This study searches 11 crystals of space group Imm2 for a minimum direct gap of 0.36 eV within 0.07 eV. Each candidate is evaluated in turn with RPBE as implemented in VASP. All structures had been optimised with PBEsol before the present calculations.

For each candidate, the mean atomic mass is available in advance and is shown below.

```
candidate   mean atomic mass (u)
Zn2HgSe3                    94.7
Al5As2P3                    37.8
ScAlGaN3                    30.6
Sc2GeTe3Se                  89.2
TiSiGeSnO8                  32.9
SiGe                        50.4
SiGeSnCO8                   30.0
ZnSiO3                      28.3
SiGeSnPbO8                  46.2
Ga2BP3                      40.5
HfSiGeSnO8                  43.8
```

The choice of candidates is guided by the observation, from earlier results for crystals of space group Imm2, that a higher mean atomic mass tends to coincide with a smaller minimum direct gap.

1. For the first candidate, Al5As2P3, the calculated minimum direct gap is 1.39 eV.
2. Since the result lies above the target, the next candidate should have a higher mean atomic mass. The choice is SiGe (50.4 u), giving 0.40 eV.

The result agrees with 0.36 eV within the tolerance, so this crystal is the one sought.